The strain along [100] under uniaxial stress is varied until the mean nearest-neighbour distance of WMo3Te8 (Imm2) comes to 2.7136 Å, within 0.0007 Å. The runs use LDA in SIESTA 5.4.2. Runs can only be done at -2.4, -1.6, -0.8 and 0 %.

At 0 %, the first value is 2.7178 Å.
The current result is too high, and stretching a crystal usually moves its atoms apart. The search therefore continues with -0.8 %, which gives 2.7149 Å.
The target is still ahead in the same direction. The next run is at -1.6 %. It gives 2.7114 Å.
The search ends without a match. Between -1.6 % and -0.8 %, two adjacent settings, the result passes 2.7136 Å, yet neither lands within the tolerance. -0.8 % comes closest, giving 2.7149 Å. Interpolating linearly between them gives a setting of about -1.10 %.

Below is a summary of all the runs, kept in the order in which they were done.

```
strain (%)  mean nearest-neighbour distance (Å)
0                                        2.7178
-0.8                                     2.7149
-1.6                                     2.7114
```